The task is to find the strain along [1-100] under uniaxial stress at which the minimum direct gap of WS2 (P6_3/mmc) reaches 1.57 eV, within 0.01 eV. This is determined by calculations with PBE+D3(BJ) in the unnamed plane-wave code. Runs are limited to 0, +1.5, +3 and +4.5 %.

The search starts at 0 %, with a result of 1.83 eV. Starting from an end setting gave a result that is too high. The search therefore proceeds in the one direction left open, to +1.5 %, where the result is 1.75 eV. The linear estimate is +4.9 %. The next run is therefore at +4.5 %, and it gives 1.57 eV. This is within the tolerance, and the search ends.